The aim is to find the biaxial strain in the (0001) plane that gives HfSe2 (CdI2 type) an in-plane stress of -2.445 GPa, within 0.200 GPa. This is worked out with a series of calculations using PBE+D3(BJ) in VASP 6.6.1. Results can be obtained for -1.6, -0.8, +0.8 and +1.6 % and nothing in between.

A first calculation at +0.8 % yields 1.101 GPa. With the current value too high, we can use a simple physical fact. More stretching needs more tensile stress. Following this, the search moves to -0.8 % and obtains -1.175 GPa. The last two runs, joined by a straight line, reach the target at roughly -1.69 %. So the next run is at -1.6 %, the nearest setting available, giving -2.428 GPa. This is close enough to the target of -2.445 GPa, and the search stops.